The aim is to identify, among 9 crystals of space group P2_1/c, one with a formation energy of −3.25 eV/atom within 0.10 eV/atom, and to this end the candidates are calculated one at a time with PBEsol in CP2K. Earlier calculations have already provided the volume per atom for every candidate, and these values are collected below.

```
candidate   volume per atom (Å³)
BaBiO3                     17.10
Ca2ZrHfTe6                 30.33
Sr2HfNbO6                  13.30
ScTaO4                     11.72
CoAgAs4                    17.63
SrBiO3                     15.93
BaMgTe4                    36.08
CaBiO3                     14.81
WSe3                       22.77
```

Among crystals of space group P2_1/c, a larger volume per atom has mostly gone together with a higher formation energy in earlier results, which provides a guide for the search.

The search begins with BaMgTe4, whose formation energy comes out as −0.75 eV/atom. Because the value exceeds the target, CoAgAs4 is tried next, since its volume per atom of 17.63 Å³ is smaller. It returns −0.03 eV/atom. This result for CoAgAs4 departs from the expected trend and moves away from the target, a sign that other factors besides the volume per atom play a part. The search is therefore continued. With the value too high, the next choice is ScTaO4, which has a smaller volume per atom of 11.72 Å³ and gives −3.31 eV/atom. The search therefore ends with this crystal, which matches the target of −3.25 eV/atom after three runs.